This search aimed to find, among 11 crystals of four elements, one whose maximum atomic spin moment came within 0.1 μB of 4.1 μB. Each candidate was calculated in turn with r2SCAN using the unnamed code. The crystal structures had been relaxed with rVV10 before these calculations were made. Values of the density of states near the Fermi level for all candidates came from earlier calculations and are shown below.

| candidate | structure | DOS within 0.2 eV of the Fermi level (states/eV per atom) |
|---|---|---|
| Cd2FeBr5Cl | P3m1 | 0.366 |
| TiCrBr2O2 | Pmm2 | 0.487 |
| TaMnTe2Se2 | P-6m2 | 0.426 |
| Mg2FeBr5Cl | P3m1 | 0.318 |
| ReSnSe2S2 | Cm | 0.338 |
| TiCdSnTe4 | R3m | 0.444 |
| VSnAs2Cl2 | P2/m | 0.522 |
| FeNi2Br5Cl | P3m1 | 0.353 |
| Mn2SbPSe6 | R3 | 0.291 |
| MgTiSnTe4 | R3m | 0.448 |
| TiHgSnTe4 | R3m | 0.455 |

Among crystals of four elements, earlier results had shown that a higher density of states near the Fermi level was mostly accompanied by a smaller maximum atomic spin moment. I used this to choose the next candidate.

The first candidate was Cd2FeBr5Cl, whose maximum atomic spin moment came out as 3.6 μB.

To bring the value up, the search moved to a lower density of states near the Fermi level: ReSnSe2S2, with 0.338 states/eV per atom, gave 0.9 μB.

Against the rule of thumb, the result for ReSnSe2S2 lay further from the target than before. The density of states near the Fermi level therefore did not account for everything, and the search proceeded. As the result lay below the target, Mn2SbPSe6 was taken next for its lower density of states near the Fermi level of 0.291 states/eV per atom, and it gave 4.1 μB.

It was thus the crystal the search had aimed at, and no further candidates were examined.